### Finding the strain along [010] under uniaxial stress at which HfTa2C3 (C2/m) reaches a target transverse strain

The goal is to find the strain along [010] under uniaxial stress that brings the transverse strain of HfTa2C3 (C2/m) to −0.33 %, with a tolerance of 0.07 %. Each run is a PBE calculation in VASP 6.6.1. In this exercise, calculations are limited to -3, -1.5, +1.5 and +3 %.

Our first run is at +3 %. The result is −0.66 %. We move to −1.5 %, since the value so far is too low and a crystal that is stretched in one direction usually shrinks across it. This run gives 0.35 %. Drawing a straight line through the last two results, we expect the target at about +1.5 %. We run at the closest available setting, +1.5 %, and get −0.34 %. This is within the tolerance, so the search ends here.